Band gap across crystals that contain fluorine: looking for a match to the target

We looked for a crystal among 14 crystals that contain fluorine whose band gap is 3.3 eV, within 0.2 eV, calculating one candidate at a time using PBEsol+D3(BJ) in GPAW. We already know the mean atomic mass for all candidates, as shown below.

```json
[
  {"candidate": "NaF (rock salt)", "mean atomic mass (u)": 20.99},
  {"candidate": "AgHF2 (R-3m)", "mean atomic mass (u)": 36.72},
  {"candidate": "BaIF (P4/nmm)", "mean atomic mass (u)": 94.41},
  {"candidate": "NaAsF6 (R-3)", "mean atomic mass (u)": 26.49},
  {"candidate": "MgZnF4 (Cmmm)", "mean atomic mass (u)": 27.61},
  {"candidate": "NaSbF6 (R-3)", "mean atomic mass (u)": 32.34},
  {"candidate": "CdF2 (fluorite)", "mean atomic mass (u)": 50.14},
  {"candidate": "NaBiF6 (R-3)", "mean atomic mass (u)": 43.24},
  {"candidate": "BaBrF (P4/nmm)", "mean atomic mass (u)": 78.74},
  {"candidate": "KF (rock salt)", "mean atomic mass (u)": 29.05},
  {"candidate": "NaHF2 (R-3m)", "mean atomic mass (u)": 15.50},
  {"candidate": "ClF3 (Cmc2_1)", "mean atomic mass (u)": 23.11},
  {"candidate": "LiHF2 (R-3m)", "mean atomic mass (u)": 11.49},
  {"candidate": "KCdF3 (cubic perovskite)", "mean atomic mass (u)": 41.70}
]
```

Earlier results for crystals that contain fluorine show that those with a higher mean atomic mass mostly have a smaller band gap. This guides the choice of the next candidate.

The search begins with NaAsF6, which gives 5.3 eV.

Too high, so we looked for a higher mean atomic mass. The choice is CdF2, whose mean atomic mass is 50.14 u, and the result is 3.0 eV.

The last two results, joined by a straight line, suggest a mean atomic mass of about 47.06 u. The nearest candidate still available is NaBiF6 at 43.24 u. It gives 3.2 eV.

That settles it. This crystal is the one looked for, after three runs in total.